At which strain along [1-100] under uniaxial stress does the density of Ba4Ta2O9 (P6_3/m) reach 6.62 g/cm³ within 0.01 g/cm³? Determined by calculations with r2SCAN in the unnamed plane-wave code. Calculations can be run at -2.4, -1.2, 0, +1.2 and +2.4 % and at no other settings.

First run at 0 % gives 6.59 g/cm³. As stretching a crystal usually lowers its density, a value that is too low points to −2.4 %. That run gives 6.64 g/cm³.

By a straight line through the last two runs, the target lies at about −1.4 %. Run at −1.2 %, the nearest available: 6.61 g/cm³. The search is complete after three runs, as this result lies within tolerance.